I looked for the strain along [110] under uniaxial stress at which the band gap of SiO2 (P4_32_12) comes to 5.426 eV, within 0.005 eV, using PBE in GPAW. Settings other than -2, -1, 0, +1 and +2 % cannot be run.

The first run, at 0 %, gives 5.459 eV.
This is above the target, and the direction is not yet known. A second run at +1 % gives 5.436 eV.
The last step went the right way but not far enough, so the next run is at +2 %, further on. It gives 5.413 eV.
The search ends without a setting inside the tolerance. +1 % and +2 % are neighbours, and 5.426 eV falls between their results, yet both miss it. +1 % comes closest with 5.436 eV. Interpolating linearly between the two gives about +1.4 % for 5.426 eV.